I search 9 crystals that contain gold for a bulk modulus of 163.47 GPa, within 3.00 GPa. Each candidate gets its own PBEsol calculation in the unnamed plane-wave code. We already have the formation energy for every candidate from earlier calculations. They are:

```
candidate              formation energy (eV/atom)
Ag2Au7 (P-31m)                              -0.03
GaAuPdSb (P3m1)                             -0.30
InAgAu2 (I-4m2)                             -0.14
GaAu5P (P4/mmm)                              0.04
CoAu3 (Cu3Au type)                           0.25
MgAu2P (Cmcm)                               -0.23
AlGaAu (half-Heusler)                       -0.35
Zr2CoAuSn2 (R3m)                            -0.66
In3Au2 (P-3m1)                              -0.17
```

The choice follows a trend from earlier results for crystals that contain gold: a higher formation energy mostly comes with a higher bulk modulus.

My first calculation is for InAgAu2 and gives 128.11 GPa. The value is too low. Next is GaAu5P, with a higher formation energy of 0.04 eV/atom, and it gives 134.64 GPa. Too low, so I move to a higher formation energy. CoAu3 has 0.25 eV/atom and comes out at 162.39 GPa. It falls within the tolerance, so this crystal is the one, found after three runs.